We want to know at which thickness of a film with (10-10) faces the ionisation energy of InSb (wurtzite) comes to 4.67 eV, allowing 0.01 eV either way. LDA calculations in Quantum ESPRESSO will tell us. The settings you can choose from are 3.9, 7.9, 11.8 and 15.7 Å, and nothing in between can be run.

Starting at 11.8 Å, we obtain 4.70 eV.

Too high so far. Since one run says nothing about the direction, we add a run at 3.9 Å. It gives 5.02 eV.

That moved away from the target. We therefore turn around and try 15.7 Å, which gives 4.67 eV.

We are within the tolerance now, so the search stops here after three runs.